### The ionisation energy of films that contain oxygen and the search for a target value

Among 9 films that contain oxygen, we search for one with an ionisation energy of 6.1 eV within 0.1 eV, calculating each candidate separately with r2SCAN in VASP 6.6.1. Before these calculations, the structures were relaxed with a different method, PBEsol. The band gap of each candidate is known from earlier calculations and is listed in the table below.

```
candidate        crystal structure                     film  band gap (eV)
SrO(110)                 rock salt                    7.2 Å            2.3
NbVO4(010)                    Pmma                    3.9 Å            0.2
KLaTiO4(100)                P4/nmm                    3.8 Å            3.9
K2SeCl2O5(010)                   –  11 Å, Se at the surface            2.6
Sc2TeSeO(11-20)                R3m                    5.5 Å            1.7
BeO(10-10)                wurtzite                   18.7 Å            6.5
KTi2AlO6(110)                 Amm2                    6.4 Å            0.7
NbGaO4(001)                   C2/m                   12.6 Å            3.8
ZrO2(001)                   P2_1/c                   10.4 Å            4.0
```

For films that contain oxygen, earlier results show that a larger band gap mostly goes with a higher ionisation energy, and the choice of candidates followed this trend.

1. We start with NbGaO4(001), which gives an ionisation energy of 7.2 eV.
2. The result is above the target, so we choose a crystal with a smaller band gap, namely SrO(110) (2.3 eV). It gives 3.3 eV.
3. Since the value is too low, the next candidate is K2SeCl2O5(010), with a larger band gap of 2.6 eV. Its result is 6.2 eV.

This crystal meets the target within the tolerance, which ended the search after three runs.